### In search of the right pressure: the band gap of Sr2AlSbO6 (Fm-3m)

My question here is simple: what pressure brings the band gap of Sr2AlSbO6 (Fm-3m) to 2.8 eV, give or take 0.1 eV? To find out, I ran PBE calculations in Quantum ESPRESSO 7.5. The settings available to me were limited to 0, 5, 10, 15 and 20 GPa.

At 0 GPa, the result is 1.8 eV. Because I had started at an extreme setting and fallen short, there was only one direction left to go. I moved to 10 GPa and obtained 2.5 eV.

By a straight line through the last two points, the target should lie around 14.3 GPa. At 15 GPa, the nearest setting, the result is 2.8 eV. That is close enough to the target of 2.8 eV, so the search ends after three runs.